Using PBEsol in VASP 6.6.1, I searched for the pressure at which MnAlFe2 (Heusler) has a volume per atom of 10.69 Å³, within 0.03 Å³. Only the settings 0, 3, 6 and 12 GPa are open to calculation here.

A first calculation at 0 GPa gives 10.95 Å³. The current value is too high. From physics, pressure lowers the volume per atom. The next setting is therefore 6 GPa, and there the value is 10.68 Å³. This is within the tolerance, so I ended the search here.